We look for a crystal among 14 crystals of three elements whose bulk modulus is 178 GPa, to within 6 GPa. Each candidate is calculated in turn, using vdW-DF-cx in SIESTA 5.4.2.

Earlier calculations provide one mean nearest-neighbour distance per candidate. The table lists these values.

```
candidate     structure  mean nearest-neighbour distance (Å)
In2AsP            P-4m2                                 2.61
LiMgSb     half-Heusler                                 2.78
GaInBi2            R-3m                                 3.02
Li4HI3            Pm-3m                                 2.91
Ba3PbO            Pm-3m                                 2.95
InB3N4            P-43m                                 1.71
Ga2SbAs           P-4m2                                 2.55
ZnCoO2            P-6m2                                 1.96
Ta2VP3              P-6                                 2.41
ZnSiN2             P3m1                                 1.79
GeSnPb2           P-4m2                                 2.83
Ga4AsN3           P-43m                                 2.08
In2CdTe4            I-4                                 2.83
GaInTe2           P-6m2                                 2.71
```

The choice of candidates follows a trend seen in earlier results for crystals of three elements. In these, a larger mean nearest-neighbour distance usually comes with a lower bulk modulus. Candidate one is ZnCoO2. Its calculated bulk modulus is 167 GPa. Too low, so we move to a smaller mean nearest-neighbour distance. The candidate is ZnSiN2, at 1.79 Å. The calculation yields 177 GPa. The tolerance is met by this crystal. The search took two runs in total.